Matching a target band gap among crystals of space group P-1

Which of 14 crystals of space group P-1 has a band gap of 3.6 eV, within 0.1 eV? The band gap is calculated for one candidate at a time, with r2SCAN in the unnamed plane-wave code. The table lists the mean nearest-neighbour distance of each candidate, taken from earlier calculations.

\begin{tabular}{lr}
\hline
candidate & mean nearest-neighbour distance (Å) \\
\hline
ZrSiGeSnO8 & 1.855 \\
AlGa3As2P2 & 2.359 \\
ZrGe2SnO8 & 1.906 \\
Y2Sc4As3Te3 & 2.800 \\
PdPt3Si4 & 2.421 \\
MgSn3O4 & 2.089 \\
TaVO5 & 1.791 \\
TaNbW2Si8 & 2.633 \\
SrCaMg2O8 & 1.727 \\
ZrHf3O8 & 2.059 \\
CaZrC4 & 1.661 \\
Li2CuW2O8 & 1.864 \\
Si4GeC & 1.999 \\
ZrHfSi4 & 2.557 \\
\hline
\end{tabular}

The choice here is guided by earlier results for crystals of space group P-1: a larger mean nearest-neighbour distance mostly comes with a smaller band gap. The search begins with MgSn3O4. Its band gap is 1.5 eV. Since the value is too low, we turn to SrCaMg2O8, with a smaller mean nearest-neighbour distance of 1.727 Å. The result is 3.6 eV. With this result, the search has found its crystal after two runs.